This search looks among 10 crystals that contain lithium for one whose band gap equals 3.205 eV, within 0.200 eV. Candidates are calculated one after the other with PBEsol in CP2K. Before these calculations, the structures had been relaxed with a different method, PBE. Each candidate's mean atomic mass is already known. The table below lists these values.

| candidate | structure | mean atomic mass (u) |
|---|---|---|
| Li8PbO6 | R-3 | 23.91 |
| BaSrLi8B4O12 | Cmmm | 19.83 |
| Li2TaOsO6 | R3 | 48.11 |
| NaLiNbPS6 | R3 | 34.62 |
| SrCaLi8B4O12 | P2/m | 16.09 |
| LiNbO2 | P6_3/mmc | 32.96 |
| Li2AgSn | Heusler | 60.12 |
| Li4Ge2Se5S | P1 | 49.99 |
| LiC | Immm | 9.48 |
| Li2NbBiO6 | R-3 | 41.18 |

In earlier results for crystals that contain lithium, the band gap mostly falls as the mean atomic mass rises, so that a higher mean atomic mass goes with a smaller band gap. The candidates are chosen accordingly.

The search begins with Li2AgSn, which gives 0.000 eV. The result is below the target. The search therefore moves to a crystal with a lower mean atomic mass, Li8PbO6 (23.91 u), which gives 2.374 eV. From the last two points, a straight line predicts a mean atomic mass of roughly 11.23 u. The nearest remaining crystal is LiC, with 9.48 u. It yields 3.270 eV. With this result inside the tolerance, the crystal is identified, and the workflow stops after three runs.